### Screening films that contain silicon for a target ionisation energy

The aim here is to find which of 13 films that contain silicon has an ionisation energy of 4.259 eV within 0.100 eV, calculating the ionisation energy with PBEsol in GPAW for one candidate at a time. The table below lists the mean nearest-neighbour distance of each candidate, as known from earlier calculations.

| candidate | crystal structure | film | mean nearest-neighbour distance (Å) |
|---|---|---|---|
| SiGe5C2(11-20) | P3m1 | 9.0 Å | 2.127 |
| Si4GeC(010) | Imm2 | 3.6 Å | 2.075 |
| HfSiO4(010) | Cmmm | 9.8 Å | 1.860 |
| Ti2Pt2SiGe(11-20) | R3m | 8.3 Å | 2.475 |
| Si2PbC3(11-20) | P3m1 | 6.6 Å | 1.891 |
| SiGe2F(001) | – | 10 Å, H-capped, F at the surface | 2.047 |
| WSiC2(11-20) | P3m1 | 4.6 Å | 1.867 |
| Be3Si3SbP5(11-20) | – | 11 Å, Sb at the surface | 2.172 |
| SiGeN2O(010) | Cc | 5.6 Å | 1.685 |
| Si2GeSnC2(11-20) | P3m1 | 5.2 Å | 1.957 |
| ZrSiN2F2(010) | Fdd2 | 7.4 Å | 1.749 |
| SiC(10-10) | NiAs type | 5.0 Å | 1.972 |
| Si2GeC(100) | Pmn2_1 | 8.2 Å | 1.997 |

Earlier results for films that contain silicon show that those with a larger mean nearest-neighbour distance mostly have a lower ionisation energy, and this guided the choice of candidates.

1. SiC(10-10) is taken first, and its ionisation energy comes to 5.844 eV.
2. To bring the value down, the search moves to a larger mean nearest-neighbour distance and takes Be3Si3SbP5(11-20) (2.172 Å), which gives 4.955 eV.
3. The value is too high, which points to a crystal with a larger mean nearest-neighbour distance, and Ti2Pt2SiGe(11-20), whose mean nearest-neighbour distance is 2.475 Å, yields 4.276 eV.

That matches 4.259 eV within the tolerance, so this crystal is the one being looked for.